## Finding the pressure that gives CuHgAs (P4/nmm) a chosen volume per atom

For CuHgAs (P4/nmm), we look for the pressure that brings the volume per atom to 17.8 Å³, allowing a tolerance of 0.1 Å³. Each run is a PET-MAD-S 1.6 calculation in UPET. Only the following settings can be computed: 0, 1.5, 3 and 6 GPa.

The first run, at 0 GPa, gives 18.5 Å³. We know that pressure lowers the volume per atom. With the current value too high, this points to 1.5 GPa as the next setting, and the run there gives 18.1 Å³.

Fitting a straight line to the last two points, we expect the target at roughly 2.6 GPa. The closest available choice, 3 GPa, yields 17.8 Å³. This is within the tolerance, so the search ends here.